### Selecting from crystals that contain nitrogen by band gap

Task: among 13 crystals that contain nitrogen, identify one whose band gap is 1.4 eV to within 0.1 eV. The band gap is obtained with RPBE calculations in ABINIT 10.8.3, one crystal at a time. The geometries used here come from relaxations with PBEsol.

For every candidate the mean atomic mass is known in advance:

| candidate | mean atomic mass (u) |
|---|---|
| InB3N4 (P3m1) | 25.41 |
| Y2Sc3GaN6 (P3m1) | 38.87 |
| Al3InN4 (P3m1) | 31.47 |
| AlBN2 (R3m) | 16.45 |
| Si3N4 (P6_3/m) | 20.04 |
| Sr3SbN (Pm-3m) | 79.73 |
| MoN (NiAs type) | 54.98 |
| Al3SbN2 (P3m1) | 38.45 |
| Zn3SbN (Pm-3m) | 66.38 |
| Sc3InN4 (P-6m2) | 38.21 |
| Ca3SbN (Pm-3m) | 51.20 |
| Y2Sc3InN6 (P3m1) | 42.63 |
| MoN (P6_3/mmc) | 54.98 |

Earlier results suggest that, for crystals that contain nitrogen, a higher mean atomic mass usually comes with a smaller band gap, so we choose accordingly.

1. Candidate 1 is MoN (NiAs type), with a band gap of 0.0 eV.
2. The value is too low. Moving to a lower mean atomic mass, Sc3InN4 (38.21 u) gives 1.4 eV.

The result agrees with the target of 1.4 eV within the tolerance, so this is the crystal sought.